Among 14 crystals of space group Ibam, we searched for one with a band gap of 2.73 eV, within 0.10 eV, calculating the band gap with PBEsol in Quantum ESPRESSO 7.5 for one candidate at a time. Prior calculations supplied the formation energy for the candidates, which is tabulated as follows.

```json
[
  {"candidate": "Li3FeN2", "formation energy (eV/atom)": -0.50},
  {"candidate": "Cs2MnS2", "formation energy (eV/atom)": -0.99},
  {"candidate": "Tl2Cu2SnS4", "formation energy (eV/atom)": -0.33},
  {"candidate": "ZnSiO3", "formation energy (eV/atom)": -2.29},
  {"candidate": "Tl2Ag2SnS4", "formation energy (eV/atom)": -0.29},
  {"candidate": "Cs2CoS2", "formation energy (eV/atom)": -0.81},
  {"candidate": "InAg3S2", "formation energy (eV/atom)": 0.00},
  {"candidate": "Na2ZnS2", "formation energy (eV/atom)": -0.99},
  {"candidate": "Na2CdS2", "formation energy (eV/atom)": -0.89},
  {"candidate": "Y2Br3N", "formation energy (eV/atom)": -1.99},
  {"candidate": "LiAg3S2", "formation energy (eV/atom)": -0.36},
  {"candidate": "Cs2CrS2", "formation energy (eV/atom)": -0.86},
  {"candidate": "Li2Tl2SnS4", "formation energy (eV/atom)": -0.72},
  {"candidate": "Tl2Au2SnS4", "formation energy (eV/atom)": -0.24}
]
```

Previous results on crystals of space group Ibam showed the formation energy and the band gap mostly moving in opposite directions, those with a higher formation energy having a smaller band gap. This guided the search.

We began with Na2ZnS2, which gave 2.39 eV. To raise the result, we selected Y2Br3N, whose formation energy of -1.99 eV/atom was lower, and obtained 2.74 eV. This value fell within the tolerance, so the crystal was accepted and the search was concluded.